At which strain along [111] under uniaxial stress does the volume per atom of Nb3Au (Pm-3n) come to 17.32 Å³, within 0.01 Å³? We run PET-OMAD-S calculations in UPET to find out. We restrict the search to -3, -2, -1 and 0 %, since the setup allows runs at these settings only.

Our first run uses −3 % and returns 17.23 Å³. The current value is too low, and stretching a crystal usually gives it more volume. The next run therefore uses −2 % and returns 17.25 Å³. Still short of the target, we push further to −1 %, which gives 17.29 Å³. A straight line through the last two runs reaches the target at about −0.2 %. The nearest available setting is 0 %, and it gives 17.32 Å³. The value is close enough to 17.32 Å³, so no further runs follow.